For HfTiC (R3m), we want to find the biaxial strain in the (10-10) plane at which the volume per atom comes to 14.519 Å³, within 0.020 Å³. We answer this with calculations using PBEsol in VASP. We cannot choose any setting we like here. The only ones we can run are 0, +0.5, +1 and +1.5 %.

Our first calculation is at +1.5 %, and the result is 14.686 Å³. At this point the result is too high. Here a basic fact helps us: stretching a crystal usually gives it more volume. Following it, we choose +0.5 % for the next run and obtain 14.469 Å³. The results at +0.5 % and +1.5 % lie on either side of the target. A setting between them, +1 %, is the natural next choice. It gives 14.576 Å³. Here no available setting gives the target. The neighbouring settings +0.5 % and +1 % give results on either side of 14.519 Å³, yet both fall outside the tolerance. The nearest result comes from +0.5 %, which gives 14.469 Å³. If we draw a straight line between the two results, it meets the target at about +0.73 %.

It helps to see all the runs side by side, so they are summarized below in the order in which they were done.

| strain (%) | volume per atom (Å³) |
|---|---|
| 1.5 | 14.686 |
| 0.5 | 14.469 |
| 1 | 14.576 |